Searching crystals of space group Amm2 for a wanted density

To find which of 12 crystals of space group Amm2 has a density of 5.2 g/cm³, within 0.2 g/cm³, we run PBE calculations in GPAW 26.7.0 on one candidate at a time.

Here are the candidates with their known mean atomic mass:

```
candidate   mean atomic mass (u)
Al2B2SbN3                  29.92
ZrHfS3O                    63.65
Al3SiB5                    18.12
Ta3Nb3Si4                  93.39
V2AsPO8                    27.98
SiGe4SnPb2                106.46
CsPbF3                     79.42
MgHg3S4                    94.29
Al4AsN3                    28.11
Cd4Cu7Ag                   83.53
SrZrO3                     45.37
ZrWSi2Ge2                  79.42
```

Earlier results for crystals of space group Amm2 show that those with a higher mean atomic mass mostly have a higher density. We use this to guide the choice.

The calculation for V2AsPO8, the first candidate, gives 4.0 g/cm³. Too low. We pick a crystal with a higher mean atomic mass, SrZrO3 (45.37 u), and get 5.2 g/cm³. That matches 5.2 g/cm³ closely enough, and we have found our crystal.